# Mean nearest-neighbour distance of MgCO3 (R-3c) as a function of biaxial strain in the (0001) plane

Target: a mean nearest-neighbour distance of 1.4607 Å (within 0.0006 Å) for MgCO3 (R-3c). The biaxial strain in the (0001) plane is varied and each setting is calculated with WC in SIESTA. The entries for this crystal cover -1.5, -0.75, 0, +0.75 and +1.5 % and no other settings.

A first calculation at 0 % yields 1.4625 Å. So far the value is too high. It is known that stretching a crystal usually moves its atoms apart. Accordingly -1.5 % is tried next and yields 1.4563 Å. The last two results, joined by a straight line, point to about -0.44 %. At -0.75 %, the nearest setting, the result is 1.4594 Å. The target of 1.4607 Å lies between the results for -0.75 % and 0 %, which are neighbouring settings, but neither result is within the tolerance. The closest is -0.75 %, with 1.4594 Å. A straight line between the two results reaches the target at about -0.44 %.